### Screening of crystals of space group C2 for a target effective hole mass

We sought, among 11 crystals of space group C2, a crystal with an effective hole mass of 0.97 mₑ, within 0.10 mₑ. The effective hole mass was calculated for one candidate at a time with GLLB-SC in GPAW 26.7.0. All calculations used structures that had been relaxed beforehand with PBE.

For reference, the values of band gap obtained in earlier calculations are summarised below for all candidates.

| candidate | band gap (eV) |
|---|---|
| Mg3Zn2CdHg2Te8 | 1.8 |
| Si2Se3S | 4.3 |
| Zr3SiGe2N8 | 3.3 |
| Ca2WMoO8 | 5.3 |
| Zr3Ge3N8 | 3.4 |
| Ga6AsP5 | 2.3 |
| Mg2Cd2P2BrCl | 3.3 |
| MgZn2Cd3Hg2Te8 | 1.1 |
| Si2SeS3 | 4.9 |
| Si3GeO8 | 8.1 |
| CdHg5Te6 | 1.0 |

For crystals of space group C2, earlier calculations indicate that the effective hole mass is mostly larger where the band gap is larger. This relation informed the order in which candidates were examined.

Starting with Ga6AsP5, the calculated effective hole mass is 0.21 mₑ.

Since the result is too low, a candidate with a larger band gap was selected, namely Zr3Ge3N8 (3.4 eV), which gives 1.15 mₑ.

Being above the target, this result points to a smaller band gap. Zr3SiGe2N8, with 3.3 eV, was therefore calculated next and gives 1.04 mₑ.

This crystal is therefore the one sought, and the search ends here.